### Search among crystals that contain arsenic for a target shear modulus

The shear modulus of 11 crystals that contain arsenic is calculated one by one with PBE in the unnamed plane-wave code until one comes to 37 GPa within 2 GPa.

For each candidate, the formation energy is known from earlier calculations:

\begin{tabular}{lrr}
\hline
candidate & structure & formation energy (eV/atom) \\
\hline
AlIn5SbAs3P2 & P1 & -0.243 \\
In4SbAs3 & P3m1 & -0.184 \\
InAsO4 & Cmmm & -1.210 \\
AlInBiAs & Pm & -0.103 \\
Al4In2As5P & Cm & -0.415 \\
Al3In3Sb2As3P & P31m & -0.272 \\
In6SbAs2P3 & P31m & -0.191 \\
AlIn3As2P2 & R3m & -0.300 \\
Li2TaAsO6 & R-3 & -2.062 \\
CaLiAs & P-62m & -1.065 \\
GaIn2Sb2As & P3m1 & -0.150 \\
\hline
\end{tabular}

Among crystals that contain arsenic, a higher formation energy has mostly gone with a lower shear modulus in earlier results. The choice of the next candidate relies on this, within crystals that contain arsenic only. The first candidate is In6SbAs2P3, with a shear modulus of 25 GPa. The result falls short of the target. Next is Al4In2As5P, whose formation energy is lower at -0.415 eV/atom, and it gives 36 GPa. The value lies within the tolerance, so this crystal is the answer to the search.